Finding the share of Ge replaced by C that gives Si4Ge5Sn (Imm2) its target volume per atom

We want the share of Ge replaced by C at which the volume per atom of Si4Ge5Sn (Imm2) comes to 21.28 Å³, give or take 1.00 Å³. Calculations with GFN1-xTB in tblite 0.8.0 should tell us. The settings available for runs are 0, 40, 60 and 100 %, and only those.

At 40 %, the first result is 18.00 Å³. That is too low, and one run does not show which way to move, so the second run goes at 60 %. It gives 15.64 Å³. From the last two runs, a linear estimate lands at about 12 %. The closest setting we can use is 0 %. Result: 23.90 Å³. This one does not converge on a setting. The target, 21.28 Å³, lies between what 0 % and 40 % give, and both are outside the tolerance. 0 % comes closest with 23.90 Å³. Linear interpolation suggests about 18 % would hit it.